This search concerns AlGa6As5P2 (R3m). We want the strain along [0001] under uniaxial stress at which its transverse strain is −0.34 %, within 0.04 %. All runs use r2SCAN in VASP 6.6.1. Only the settings -2, -1, +1 and +2 % can be used for the runs.

At −1 %, the first run gives 0.19 %. So far the result is too high. We use a known fact here: a crystal that is stretched in one direction usually shrinks across it. This points to +2 %, which gives −0.33 %. The result is within the tolerance. The search is done.